The goal is the pressure at which NaScHf2O6 (Pmm2) has a volume per atom of 13.331 Å³, to within 0.020 Å³. Runs use PET-MAD-S 1.6 in UPET 0.3.1. Runs are restricted to 0, 1.5, 3 and 4.5 GPa, and no other settings can be requested.

At 1.5 GPa, the calculation gives 13.461 Å³. The value so far is too high. Since pressure lowers the volume per atom, the next setting is 4.5 GPa, which gives 13.189 Å³.

The last two runs, joined by a straight line, point to about 2.9 GPa. The closest setting we can use is 3 GPa, giving 13.323 Å³. The result lies within the tolerance, and the search ends after three runs.

Below is the full list of runs described above, in chronological order.

| pressure (GPa) | volume per atom (Å³) |
|---|---|
| 1.5 | 13.461 |
| 4.5 | 13.189 |
| 3 | 13.323 |